Calculations with PET-OMat-S+D3(BJ) in UPET were used to determine the biaxial strain in the (0001) plane at which CdBr2 (R-3m) attains a density of 5.04 g/cm³, within 0.01 g/cm³. Only the settings -1.2, 0, +1.2 and +2.4 % are accessible in the present set of runs.

Starting from 0 %, we obtain 5.16 g/cm³.

At this stage the result was too high. It is known that stretching a crystal usually lowers its density, so +2.4 % was chosen next, giving 5.02 g/cm³.

With the target bracketed by 0 % and +2.4 %, a run at the intermediate setting +1.2 % yields 5.08 g/cm³.

No setting reached the target of 5.04 g/cm³. The neighbouring settings +1.2 % and +2.4 % bracket it, but neither result lies within the tolerance. The closest is +2.4 %, with 5.02 g/cm³, and linear interpolation between the two results places the target at about +2.0 %.